The question is which of 11 crystals of space group P31m has an effective hole mass of 0.167 mₑ, within 0.008 mₑ. The effective hole mass is calculated for one candidate at a time, with PBE in GPAW 26.7.0. The crystal structures had been relaxed beforehand with a different method, PBEsol. The following table lists the band gap of the candidates. Each value is taken from earlier calculations.

```
candidate       band gap (eV)
Al2In3BSb3P3            0.417
Si2SnC                  0.332
Si6Ge5Sn                0.331
Mg3Zn2CdSe3S3           1.830
Mg3Zn6Cd3Se11S          1.008
Mg3ZnCd2Se3S3           1.638
Mg3Zn2CdSe6             1.590
Ga6AsN5                 1.043
Cd3SeS2                 0.947
Y2Ga3InN6               0.999
Pb3SeS2                 1.168
```

Earlier results for crystals of space group P31m help here. In them, band gap and effective hole mass mostly increase together. The choice of candidate follows from this. First, Ga6AsN5 is calculated. Its effective hole mass is 0.341 mₑ. This result is too high. A crystal with a smaller band gap is tried next. That is Cd3SeS2, with a band gap of 0.947 eV. It gives 0.284 mₑ. Since the result is too high, the next candidate has a smaller band gap. It is Al2In3BSb3P3, whose band gap is 0.417 eV. The calculation gives 0.171 mₑ. The value meets the target of 0.167 mₑ. The search ends with this crystal.